This search looks for the biaxial strain in the (100) plane that gives SnSiO4 (Cmmm) a volume per atom of 9.55 Å³, to within 0.03 Å³. Each run is a rigid-ion Morse calculation in LAMMPS. The possible settings are -4.5, -3, -1.5 and 0 %. Values between them were not calculated.

At 0 %, the first result is 10.08 Å³. So far the value was too high. The search moved to -1.5 % because stretching a crystal usually gives it more volume. This run gave 9.90 Å³. The last two runs define a straight line. It meets the target at about -4.4 %. The next run is at -4.5 %, the nearest setting. The result is 9.56 Å³. This is close enough to the target. The search took three runs in all.

Each run described above is listed below. The rows follow the order of the runs.

```
strain (%)  volume per atom (Å³)
0                          10.08
-1.5                        9.90
-4.5                        9.56
```